### Tuning the density of MgF2 (Pa-3) by pressure

To find the pressure at which MgF2 (Pa-3) has a density of 3.90 g/cm³ within 0.02 g/cm³, runs at several settings are calculated with r2SCAN in GPAW. Calculations are available only at 0, 5, 10 and 20 GPa.

The calculation at 0 GPa, the first in the series, gives 3.43 g/cm³. So far the value is too low. It is known that pressure raises the density, and this points to 5 GPa as the next setting. The calculation there gives 3.57 g/cm³.

Drawing a straight line through the last two results puts the target near 16.8 GPa. The run is made at 20 GPa, the nearest available setting, and gives 3.91 g/cm³. The result is within the tolerance, and with that the search is complete after three runs.